Reaching a target Drude plasma energy in W (bcc) by varying the strain along [001] under uniaxial stress

Goal: a Drude plasma energy of 7.56 eV for W (bcc), within 0.01 eV, by choosing the strain along [001] under uniaxial stress. Method: r2SCAN, run in the unnamed code. Only the settings -3, -2, -1 and 0 % are open to us.

The starting point is 0 %. There the value is 7.52 eV. The search starts at the edge of the range of settings. That first value is already too low. So every remaining candidate lies on one side. Next comes -1 %. The result is 7.56 eV. This falls within the tolerance. No further runs are needed.